### Finding the pressure at which NbAl4Mo (P2) reaches a target lattice parameter a

At which pressure does the lattice parameter a of NbAl4Mo (P2) come to 4.8247 Å, within 0.0060 Å? This was determined from PBE calculations in the unnamed code. Within this study, runs can be made at 0, 2.5, 5, 7.5 and 10 GPa and at no other setting.

We started at 0 GPa, which gives 4.9411 Å.

At this stage the result was too high. It is known that pressure usually shortens the lattice parameters, so 5 GPa was chosen next, giving 4.8764 Å.

At 10 GPa, the setting closest to the linear estimate of 9.0 GPa, the result is 4.8220 Å.

No further settings were tried, as this value falls within the tolerance. The search thus required three runs.